# Ga4SbAs3 (R3m): finding the right biaxial strain in the (0001) plane for a target mean nearest-neighbour distance

Goal for Ga4SbAs3 (R3m): find the biaxial strain in the (0001) plane at which its mean nearest-neighbour distance reaches 2.459 Å, within 0.001 Å. We calculate this with LDA in SIESTA. The available settings are limited to -2.4, -1.6, -0.8 and 0 %, and the answer must be sought among these.

We started at 0 % and got 2.464 Å.

The value so far is too high. Since stretching a crystal usually moves its atoms apart, the next run uses −0.8 %, which gives 2.460 Å.

This falls within the tolerance of the target, and the search ends after two runs.